The question here concerns Al2Cu (I4/mmm): for what pressure is its Fermi velocity equal to 11.307 ×10⁵ m/s, within 0.020 ×10⁵ m/s? I address it with PBEsol, as implemented in VASP 6.6.1. The available data are limited to the settings 0, 3, 6, 9 and 12 GPa.

A first calculation at 0 GPa yields 11.434 ×10⁵ m/s.

I began at one end of the range of settings, and the result there was too high. All remaining candidates lie on the opposite side, so the second run uses 3 GPa. It gives 11.306 ×10⁵ m/s. With this result inside the tolerance, no further runs are needed. The search took two runs.